Which of 10 films with (010) faces that contain germanium had a work function of 4.31 eV, within 0.03 eV? The work function was calculated for one candidate at a time with PBE in GPAW.

For each candidate, the mean nearest-neighbour distance was known from previous calculations. These values are collected in the following table.

```
candidate,crystal structure,film,mean nearest-neighbour distance (Å)
Pt4SiGe(010),C2/m,6.0 Å,2.4385
TiNbGe2(010),Cmmm,7.2 Å,2.6370
NbWSi2Ge2(010),Amm2,7.0 Å,2.5997
WMoSi2Ge2(010),Cmmm,8.1 Å,2.5616
Ni2SiGe(010),Pmn2_1,10.8 Å,2.3304
Si2Ge2SnC(010),Cm,5.5 Å,2.1024
WSiGe(010),Cmmm,16.2 Å,2.6120
W2SiGe3(010),Amm2,4.7 Å,2.6055
ScGe(010),Cmcm,15.2 Å,2.7316
NiPtGe2(010),Pmc2_1,12.1 Å,2.4204
```

For films with (010) faces that contain germanium, earlier results suggested that a larger mean nearest-neighbour distance usually meant a smaller work function, so the search followed that lead. First came NiPtGe2(010), and its work function turned out to be 4.69 eV. The value was too high, pointing to a larger mean nearest-neighbour distance. The next candidate, WMoSi2Ge2(010) with 2.5616 Å, gave 4.39 eV. A linear estimate from the last two results pointed to a mean nearest-neighbour distance of roughly 2.5993 Å. The closest candidate left was NbWSi2Ge2(010) (2.5997 Å), which gave 4.29 eV. With that result, the search had found its crystal after three runs.